This search concerned the biaxial strain in the (0001) plane needed for TaWN2 (P-6m2) to reach a mean nearest-neighbour distance of 2.177 Å, within 0.002 Å. The mean nearest-neighbour distance was calculated with LDA, using Quantum ESPRESSO. Runs could be performed only at -3.6, -2.4, -1.2 and 0 %.

At -3.6 %, the first run gave 2.153 Å. The value so far was too low. Since stretching a crystal usually moves its atoms apart, the next run used -1.2 %, which gave 2.171 Å.

Drawing a straight line through the last two results placed the target near -0.4 %. The closest setting available was 0 %, and it gave 2.180 Å. The target of 2.177 Å lay between the results for -1.2 % and 0 %, which were neighbouring settings, but neither result was within the tolerance. The closer of the two was 0 %, with 2.180 Å. A straight line between the two results reached the target at about -0.4 %.